Among 13 crystals of four elements, the aim is an effective hole mass of 0.591 mₑ (tolerance 0.100 mₑ). Candidates are calculated one by one using WC in SIESTA 5.4.2. All structures had been relaxed with PBE prior to these calculations. Earlier calculations give the band gap of each candidate:

| candidate | structure | band gap (eV) |
|---|---|---|
| Lu2TaNbO8 | P2 | 3.471 |
| NaLiAl2O4 | Pc | 3.958 |
| Ba3ZrTi2O9 | Amm2 | 2.596 |
| TaNbV2O10 | Pm | 1.441 |
| LaAl2BiO6 | R32 | 2.543 |
| Ba2SrTi3O9 | P3m1 | 2.371 |
| ZrSi2GeO8 | I-4m2 | 1.027 |
| MgCd4TeS4 | I-4m2 | 0.589 |
| Ba4Hf5PbO15 | P4/mmm | 3.251 |
| LaLuY2O6 | P3m1 | 3.807 |
| Zn2CdSeS2 | P3m1 | 0.569 |
| Sc4GaInN6 | Pmmn | 0.930 |
| Al3In3AsP5 | Pmm2 | 1.267 |

Guided by earlier results for crystals of four elements, in which the effective hole mass is mostly larger where the band gap is larger, the search proceeds accordingly.

The search begins with LaLuY2O6. Its calculated effective hole mass is 1.232 mₑ. The result exceeds the target. We turn to Ba4Hf5PbO15, whose band gap is smaller at 3.251 eV, and obtain 1.758 mₑ. Contrary to the expected trend, Ba4Hf5PbO15 moves the result away from the target. The band gap is clearly not the whole story. To lower the result, the search moves to a smaller band gap with TaNbV2O10 (1.441 eV), which gives 3.958 mₑ. Against expectation, the value for TaNbV2O10 moved away from the target, showing that band gap is not all that counts. To lower the result, the search moves to a smaller band gap with Zn2CdSeS2 (0.569 eV), which gives 0.332 mₑ. From a straight line through the latest two points, the target corresponds to a band gap of about 0.631 eV. We calculate MgCd4TeS4 (0.589 eV), the closest match, and obtain 0.569 mₑ. The search concludes with this crystal, which matches the target.